Candidates: 11 crystals that contain oxygen. The elastic constant C11 of each is calculated in turn with PBEsol in Quantum ESPRESSO 7.5 until one reaches 228.1 GPa within 10.0 GPa.

Candidate volumes per atom from earlier calculations are tabulated below.

| candidate | structure | volume per atom (Å³) |
|---|---|---|
| LiNbO3 | cubic perovskite | 12.08 |
| NaHgAs3O6 | R3 | 18.76 |
| ZnCO3 | R-3c | 9.33 |
| TiSi2SnO8 | I-4m2 | 10.15 |
| Li2NbBiO6 | R-3 | 11.22 |
| YAlO3 | cubic perovskite | 9.96 |
| ScAlGa2O6 | R-3 | 10.25 |
| SrZrAl2O6 | P4/mmm | 9.93 |
| HfGeO4 | P-42_1m | 10.94 |
| Sc3GaO | Pm-3m | 15.91 |
| Ca3PbO | Pm-3m | 22.10 |

For crystals that contain oxygen, earlier results show that those with a larger volume per atom mostly have a lower elastic constant C11. The next candidate is chosen on this basis. The first candidate is ScAlGa2O6, with an elastic constant C11 of 383.0 GPa. The result is above the target, so the next candidate has a larger volume per atom: Sc3GaO, at 15.91 Å³. It gives 226.1 GPa. This crystal meets the target of 228.1 GPa within tolerance. The search ends after two runs.